Which of the sheets that contain titanium has the desired energy above the bulk?

Which of 9 sheets that contain titanium has an energy above the bulk of 0.690 J/m², within 0.010 J/m²? To find out, the energy above the bulk is calculated for one candidate at a time with PBE+D3(BJ) in VASP. The mean nearest-neighbour distance of every candidate is already known from earlier calculations, as the following table shows.

| candidate | form | mean nearest-neighbour distance (Å) |
|---|---|---|
| TiTaSe2S2 | single layer | 2.481 |
| TiWMo2Te8 | single layer | 2.735 |
| Ti2PTe2 | single layer | 2.577 |
| ZrTiSn2Se8 | single layer | 2.646 |
| TiPdMoS6 | single layer | 2.382 |
| TiSn3Se8 | 2 layers | 2.625 |
| TiVTe4 | 2 layers | 2.710 |
| TiTe2 | 4 layers | 2.750 |
| TiBrO | single layer | 2.179 |

Among sheets that contain titanium, a larger mean nearest-neighbour distance has mostly gone together with a higher energy above the bulk in earlier results, and the search uses this to decide which candidate to try.

Taking TiBrO first, we obtain 0.333 J/m². The result falls short of the target. We therefore choose ZrTiSn2Se8, with its larger mean nearest-neighbour distance of 2.646 Å, and the calculation gives 0.404 J/m². Because the last value is too low, the next candidate should have a larger mean nearest-neighbour distance. TiTe2, at 2.750 Å, is chosen and yields 0.693 J/m². Because this result meets the target of 0.690 J/m² within the tolerance, this crystal is the one the search was after.